The ionisation energy of InAs (wurtzite) depends on the thickness of a film with (10-10) faces. Which thickness of a film with (10-10) faces gives 4.90 eV, within 0.01 eV? PBEsol calculations in SIESTA 5.4.2 are used to find out. Runs are available only at 7.5, 11.2, 14.9 and 18.7 Å.

Run 1 at 14.9 Å gives 4.81 eV.

Too low. A second run at 18.7 Å shows which way to go. It gives 4.80 eV.

The value moved the wrong way. Going to the other side, at 7.5 Å, gives 4.90 eV.

This is within the tolerance. The search ends.